**Finding the pressure at which MnCrO4 (Cmmm) reaches a target density**

The question here is at which pressure the density of MnCrO4 (Cmmm) reaches 5.36 g/cm³, within 0.01 g/cm³. Calculations with PBEsol in VASP 6.6.1 are used to answer it. Only the settings 0, 5, 10 and 15 GPa were available for the runs.

With 0 GPa as the first setting, the result is 5.16 g/cm³. It is known that pressure raises the density. With the present value too low, the next run therefore uses 5 GPa, which yields 5.26 g/cm³. Linear estimation from the last two runs gives about 10.0 GPa. Of the available settings, 10 GPa lies nearest, and it yields 5.36 g/cm³. With this value inside the tolerance, the search is complete after three runs.